At which share of Si replaced by W does the density of SiC (zinc blende) reach 12.692 g/cm³, within 0.500 g/cm³? This is answered with PET-OMat-S calculations in UPET 0.3.1. Calculations can be carried out only at the following settings: 0, 25, 50, 75 and 100 %.

Starting at 0 %, the result is 3.178 g/cm³. Because the opening run used the extreme setting and fell short of the target, the remaining options all lie on one side of it. Next in line is 50 %, with a result of 8.268 g/cm³.

Using a straight line through the last two runs, the estimate is about 93 %. The nearest setting, 100 %, yields 12.521 g/cm³. Here the result falls within the tolerance, which concludes the search.